At which share of Ge replaced by Si does the Poisson's ratio of Ge (diamond) come to 0.2560? The tolerance is 0.0006. To answer this, I ran PET-OMAD-S calculations in UPET. Results can be computed for 0, 12.5, 50, 87.5 and 100 %, but not for any other setting.

A first run is made at 0 %. It gives 0.2420. The first result, taken at the outermost setting, was under the target. The search can only move one way from there, so 12.5 % followed, giving 0.2474. Following a straight line through the last two points, the target lies near 32 %. The next run is therefore at 50 %. It gives 0.2478.

The value moved toward the target, but it did not reach it. So I went further, to 87.5 %. The result is 0.2564. This is within the tolerance. The search is complete. Interpolation between the runs suggests that 0.2560 is reached exactly at about 85.8 %.